A search of crystals that contain magnesium for a target band gap

The task is to find, among 11 crystals that contain magnesium, a crystal whose band gap is 1.302 eV, allowing a deviation of 0.100 eV. We calculate the candidates one after another with PBE in VASP.

Earlier calculations have already given the mean nearest-neighbour distance of every candidate. These values are collected in the following table.

```
candidate           mean nearest-neighbour distance (Å)
MgZn2CdTe4 (Pmm2)                                 2.728
MgAlGaSe4 (R3m)                                   2.502
Ca2MgCdO4 (P3m1)                                  2.180
MgNb2Pb3O9 (P-3m1)                                2.135
Mg3ZnO4 (R-3m)                                    2.127
MgWH2O5 (P-1)                                     1.551
MgZnSe2 (Cmmm)                                    2.511
MgTi2PbO6 (I4mm)                                  1.940
La2MgCu2 (P4/mbm)                                 2.940
Mg3Cd3Se2S4 (P3m1)                                2.526
Mg4SiSn (P4/mmm)                                  2.822
```

Within crystals that contain magnesium, earlier results show that the band gap is mostly smaller when the mean nearest-neighbour distance is larger. This observation guides the choice that follows.

For the first run we choose La2MgCu2, and obtain 0.000 eV. The result lies below the target. We therefore turn to MgZnSe2, which has a smaller mean nearest-neighbour distance of 2.511 Å, and obtain 1.762 eV. A linear estimate from the last two results suggests a mean nearest-neighbour distance of roughly 2.623 Å. Among those left, Mg3Cd3Se2S4 is the nearest, at 2.526 Å. Its result is 1.247 eV. This is the crystal we were looking for, and the search ends here after three runs.